We seek, among 10 crystals of four elements, a crystal whose effective electron mass is 0.46 mₑ, to within 0.02 mₑ. Candidates are calculated one after another with PBE+D3 in GPAW 26.7.0. The calculations start from structures relaxed with another method, PBE. The minimum direct gap of each candidate has been calculated before. The table that follows reports these results.

\begin{tabular}{lrr}
\hline
candidate & structure & minimum direct gap (eV) \\
\hline
ZnCd2TeSe2 & P3m1 & 0.526 \\
CsLuS2O8 & C2/m & 5.657 \\
Al2Ga3InN6 & P3m1 & 1.068 \\
BaSnP2O8 & C2/m & 3.802 \\
LiH2ClO & Cmcm & 5.393 \\
MgZnCdTe3 & P3m1 & 0.903 \\
Cs2CdAu4S4 & Ibam & 2.139 \\
Ca2Zn2SeS3 & P3m1 & 1.572 \\
Mg2Zn3CdO6 & P3m1 & 1.211 \\
KNaTe2H2 & Pm & 2.168 \\
\hline
\end{tabular}

For crystals of four elements, previous results link the two properties. A larger minimum direct gap usually comes with a larger effective electron mass. This guides the choice. Starting with CsLuS2O8, we obtain 0.56 mₑ. The value lies above the target. A smaller minimum direct gap is called for, and LiH2ClO, at 5.393 eV, gives 0.47 mₑ. The tolerance is satisfied. The search ends with this crystal.